For Na3Hg (Fm-3m), which pressure gives a Fermi velocity of 8.261 ×10⁵ m/s, within 0.020 ×10⁵ m/s? We answer this with calculations in VASP, using PBEsol. A run may be requested at 0, 1.5, 3, 4.5 and 6 GPa, but not at any other setting.

We begin at 0 GPa, which gives 8.038 ×10⁵ m/s.

With the first run already at an end of the range and its value too low, there was just one direction left to go. Moving that way to 3 GPa gave 8.257 ×10⁵ m/s.

This is within the tolerance of the target, and the search is complete.